Among 14 crystals that contain indium, a crystal is sought whose shear modulus equals 65.38 GPa, within 2.00 GPa. Each candidate is calculated in turn with MACE-MPA-0 in MACE. Each candidate's mean nearest-neighbour distance, from earlier calculations, appears in the table below.

```
candidate	mean nearest-neighbour distance (Å)
Y2In3N5 (R-3m)	2.39
Sc3ZrGaIn (P3m1)	2.93
ScIn3O6 (R-3)	2.12
Sc3InN4 (Pm-3m)	2.28
GaIn3SbAs3 (Pmm2)	2.63
GaIn2AsP2 (P3m1)	2.50
ScInCu2O4 (P2/m)	1.93
AlGaInSb3 (Pmn2_1)	2.71
AlIn2As3 (P3m1)	2.57
Al3InO6 (Pm)	1.85
In2Ag8AuSb (Amm2)	2.93
InFe5 (Cmmm)	2.49
Al2Ga2In4SbAs7 (Amm2)	2.56
YInO3 (R32)	2.21
```

For crystals that contain indium, earlier results indicate that the shear modulus is mostly lower where the mean nearest-neighbour distance is larger. This trend guides the choice.

As a starting point, In2Ag8AuSb is calculated, giving a shear modulus of 15.73 GPa. Too low a result leads to InFe5, a candidate with a smaller mean nearest-neighbour distance (2.49 Å). The calculation gives 66.91 GPa. In total two runs were needed to find the crystal that was looked for.